This search varies the biaxial strain in the (11-20) plane for MoB2 (P6_3/mmc). The target volume per atom is 9.952 Å³, within 0.030 Å³. Each run is a calculation with PET-OMat-S in UPET. The choice of setting is limited to 0, +1.5, +3 and +4.5 %.

Run 1 is at 0 %. It gives 9.501 Å³.

The value so far is too low. Since stretching a crystal usually gives it more volume, the next setting is +3 %. It gives 9.933 Å³. This is within the tolerance. The search ends.